### Biaxial strain in the (001) plane needed for a chosen volume per atom in TaNbW2 (Pmmm)

This search finds the biaxial strain in the (001) plane for which the volume per atom of TaNbW2 (Pmmm) equals 17.004 Å³ within 0.030 Å³. Calculations: r2SCAN, GPAW. We can only run the calculations at -1.5, 0, +1.5 and +3 %.

The first run, at 0 %, gives 16.837 Å³. The current value is too low, and stretching a crystal usually gives it more volume. We therefore try +1.5 % and get 17.023 Å³. This is within the tolerance, so the search ends. An interpolation between runs puts exactly 17.004 Å³ at about +1.35 %.